# Finding the number of layers that gives GaSe (P6_3mc) a chosen minimum direct gap

Here the number of layers serves as the setting to be tuned. The goal is a minimum direct gap of 1.074 eV for GaSe (P6_3mc), within 0.050 eV, as calculated with vdW-DF2 in SIESTA. Each crystal structure had first been relaxed using PBE+D3(BJ). Only the settings 1, 2, 3 and 4 layers are accessible in the calculations.

The first run, at 3 layers, gives 1.212 eV.

The result lies above the target. To find the direction, a second run follows at 4 layers, giving 1.055 eV.

The target was 1.074 eV, and this result lies within the tolerance. The search therefore ends.